For Ag2AuPd (Pmm2), we seek the biaxial strain in the (001) plane that yields a density of 13.396 g/cm³ to within 0.020 g/cm³, by means of PBEsol calculations in SIESTA. Runs are available exclusively at -3, -2, -1 and 0 %, and no intermediate settings were examined.

A first run is performed at 0 % and gives 13.257 g/cm³. The result to date is too low. It is established that stretching a crystal usually lowers its density, so the search continues with -1 %, for which a value of 13.383 g/cm³ is obtained. The result agrees with 13.396 g/cm³ to within the tolerance, so the search ends here, after two runs in total.